At which biaxial strain in the (001) plane does the in-plane stress of W3MoO12 (I4mm) reach 10.89 GPa, to within 1.00 GPa? Calculations with PBEsol in VASP 6.6.1 are used to find out. Only the settings -2.4, -1.2, +1.2 and +2.4 % are available for calculation.

We begin at -1.2 %, which gives -5.32 GPa.
As things stand the result is too low. We know that more stretching needs more tensile stress, and this points towards +2.4 %. That setting gives 10.79 GPa.
This is within the tolerance of the target, and the search is complete.